The aim is to establish the thickness of a film with (001) faces for which the band gap of SrS (rock salt) lies within 0.01 eV of 2.14 eV. To this end, runs at several settings were made with LDA in Quantum ESPRESSO 7.5. Only the settings 8.9, 11.8, 14.8 and 17.7 Å are accessible to calculation.

The search begins at 14.8 Å, where the value obtained is 2.16 eV. This is too high. Since a single run does not show in which direction to proceed, a second run is made at 11.8 Å. It gives 2.20 eV.

Since the result departed further from the target, the setting is moved the other way, to 17.7 Å, which yields 2.14 eV. This value lies within the tolerance, so no further runs are needed.

The table below records each run in the sequence in which it was performed.

```
thickness (Å)  band gap (eV)
14.8                    2.16
11.8                    2.20
17.7                    2.14
```